We calculate the lattice parameter b of IrSi (Pnma) with PBEsol in Quantum ESPRESSO at several values of the share of Ir replaced by Co, and stop when it reaches 3.1037 Å within 0.0200 Å. We restrict the search to 0, 25, 50 and 100 %, since the setup allows runs at these settings only.

The first result is 2.8732 Å, at 100 %. At the outermost setting the first run gives a value that is too low. The remaining candidates all lie on one side, and the next run, with 50 %, gives 3.0186 Å. Drawing a straight line through the last two results, we expect the target at about 21 %. The closest setting we can use is 25 %, which gives 3.0917 Å. This lies within the tolerance, and the search closes after three runs.